This search looked for a crystal among 10 crystals of space group I-42m that contain oxygen whose minimum direct gap was 3.550 eV to within 0.080 eV. Each candidate was calculated separately with WC in FLEUR. Structural relaxation had been done earlier with PBEsol, and those structures were used as input. Each candidate is listed below with its mean atomic mass, which was known before the search.

```
candidate  mean atomic mass (u)
LaYAl2O6                     38
BaSrHf2O6                    68
LaYGa2O6                     46
ScAl2InO6                    31
NaLaTi2O6                    35
BaSrZr2O6                    50
YScAl2O6                     28
KLaTi2O6                     37
ZrSn3O8                      48
ZrHf3O8                      63
```

Among crystals of space group I-42m that contain oxygen, a higher mean atomic mass had mostly gone with a larger minimum direct gap in earlier results, and the choice was guided by this. The first calculation, for ZrSn3O8, gave 1.952 eV. The result was below the target, so the next candidate had a higher mean atomic mass. This was BaSrHf2O6 (68 u), which gave 3.916 eV. The last two results, joined by a straight line, suggested a mean atomic mass of about 64 u. The next run was therefore for ZrHf3O8, at 63 u, and gave 4.362 eV. Against the rule of thumb, the value for ZrHf3O8 lay further from the target, so mean atomic mass was not all that counted. More candidates followed. Being too high, the value called for a crystal with a lower mean atomic mass. BaSrZr2O6, at 50 u, was chosen and gave 3.556 eV. With a result within the tolerance around the target of 3.550 eV, this crystal was taken as the match after four runs.